**A worked search: the elastic constant C44 of crystals that contain oxygen**

In this example we had 11 crystals that contain oxygen and wanted to find one with an elastic constant C44 of 16.41 GPa, within 3.00 GPa. We calculated the elastic constant C44 with PBEsol in VASP 6.6.1, one candidate at a time. Earlier calculations had given us the formation energy for each candidate. The table below lists them.

```json
[
  {"candidate": "ScGaO3", "structure": "R3c", "formation energy (eV/atom)": -2.76},
  {"candidate": "InCuO2", "structure": "R-3m", "formation energy (eV/atom)": -1.19},
  {"candidate": "AlGa2InO6", "structure": "P-3m1", "formation energy (eV/atom)": -2.08},
  {"candidate": "YGaO3", "structure": "cubic perovskite", "formation energy (eV/atom)": -2.57},
  {"candidate": "LiSnBO4", "structure": "I-4", "formation energy (eV/atom)": -2.07},
  {"candidate": "TiPbSeO2", "structure": "P4mm", "formation energy (eV/atom)": -1.84},
  {"candidate": "SiGeSn2O8", "structure": "I-4", "formation energy (eV/atom)": -1.92},
  {"candidate": "AlGa3Ag4O8", "structure": "R-3m", "formation energy (eV/atom)": -1.51},
  {"candidate": "BaPbO2", "structure": "R-3m", "formation energy (eV/atom)": -1.48},
  {"candidate": "CaZn3O4", "structure": "I-42m", "formation energy (eV/atom)": -1.82},
  {"candidate": "HfGeO4", "structure": "I4_1/a", "formation energy (eV/atom)": -2.75}
]
```

Among crystals that contain oxygen, a higher formation energy had mostly gone together with a lower elastic constant C44 in earlier results. This pattern helped us decide which candidate to try.

The first candidate was HfGeO4, and its elastic constant C44 came out as 80.82 GPa. Too high. We moved to a crystal with a higher formation energy and chose CaZn3O4, at −1.82 eV/atom. Its result was 48.16 GPa. We were above the target. Following the rule of thumb, we tried InCuO2, whose formation energy of −1.19 eV/atom is higher. The result was 17.53 GPa. Since this matched the target of 16.41 GPa closely enough, we had found the crystal we wanted.